This memo describes a search for the biaxial strain in the (100) plane at which RuPbO4 (P-42_1m) has a volume per atom of 12.873 Å³, within 0.020 Å³. Each run is a calculation with MACE-MPA-0 in MACE. Runs are possible at -3, -2, -1 and 0 % and at no other setting.

The search begins at 0 %. The result is 12.974 Å³. The value so far is too high. Since stretching a crystal usually gives it more volume, the next run moves to -2 %, which gives 12.768 Å³. From the last two runs, a linear estimate places the target near -1.0 %. The run at -1 %, the nearest available setting, gives 12.870 Å³. This meets the target: at -1 %, the value is 12.870 Å³. In total, three runs were needed.